The task is to find the biaxial strain in the (100) plane for which the density of InSb (Pmmn) equals 6.967 g/cm³, allowing 0.004 g/cm³. Runs are done with MACE-MPA-0 in MACE 0.3.16. We are restricted to -0.5, 0, +0.5 and +1 %. Any other setting cannot be run.

Run 1, at 0 %, gives 6.936 g/cm³.

The result is too low, and stretching a crystal usually lowers its density. Moved to -0.5 % accordingly, which gives 6.966 g/cm³.

That meets the target of 6.967 g/cm³ within tolerance. No further runs needed.